# Finding the share of Ta replaced by Nb at which Ta2O5 (Pbam) reaches a given density

The task is to determine at which share of Ta replaced by Nb the density of Ta2O5 (Pbam) comes to 6.018 g/cm³ within 0.100 g/cm³. Each run is a MACE-MPA-0 calculation in MACE 0.3.16. The setting cannot be varied freely here, because results can be obtained at 0, 25, 50, 75 and 100 % and at no other values.

A first calculation at 100 % yields 3.559 g/cm³. The first run sat at the very edge of the available settings, and its value came out too low. That leaves only one direction in which to move, so the next run uses 50 %. The result is 4.776 g/cm³.

Since the last step helped but fell short, we go on to 25 %, which gives 5.405 g/cm³. From a linear estimate through the last two runs, the target should lie near 1 %. The closest setting on offer is 0 %, which gives 6.034 g/cm³. This is within the tolerance of the target, so the search ends here.

The runs discussed so far are gathered here, listed in the order in which they were performed.

| share replaced (%) | density (g/cm³) |
|---|---|
| 100 | 3.559 |
| 50 | 4.776 |
| 25 | 5.405 |
| 0 | 6.034 |